Which of 11 crystals that contain lanthanum has a band gap of 2.7 eV, within 0.2 eV? To answer this, the band gap was calculated for one candidate at a time with PBE in SIESTA. All crystal structures were relaxed beforehand with PBEsol.

Each candidate's mean atomic mass, known before the search, is shown below.

| candidate | structure | mean atomic mass (u) |
|---|---|---|
| LaScBe2O5 | Cc | 31.32 |
| LaYTa2O8 | P2 | 59.81 |
| LaYGa4Pt4 | P4mm | 128.70 |
| La6MgZn | P4/mmm | 115.39 |
| CaLa2ZrO6 | P2_1/c | 50.51 |
| LaYAl2O6 | I-42m | 37.78 |
| CaLaMn2O6 | Fm-3m | 38.49 |
| LaMg2TaO6 | C2/m | 46.45 |
| LiLa4AuO8 | Cmmm | 63.40 |
| LaNiBN | P4/nmm | 55.60 |
| BaLaMg4 | F-43m | 62.24 |

Among crystals that contain lanthanum, a higher mean atomic mass has mostly gone with a smaller band gap in earlier results, and the choice of candidates follows this trend. The first candidate is LaYAl2O6, with a calculated band gap of 3.7 eV. Too high. A crystal with a higher mean atomic mass is chosen, LaNiBN (55.60 u), and gives 0.0 eV. A straight line through the last two results puts the target at a mean atomic mass of about 42.60 u. Of the remaining candidates, LaMg2TaO6 comes nearest (46.45 u) and gives 3.2 eV. Joining the last two results by a straight line gives an estimated mean atomic mass of about 47.88 u, and CaLa2ZrO6, with 50.51 u, is the closest candidate left. Its result is 3.1 eV. At the end of the search, no candidate matched. The results so far, combined with the rule that guided the selection, narrow the expected mean atomic mass to values between 50.51 u and 55.60 u. No candidate left untried falls within these bounds. The closest result, 3.1 eV, was obtained for CaLa2ZrO6 over four runs in total.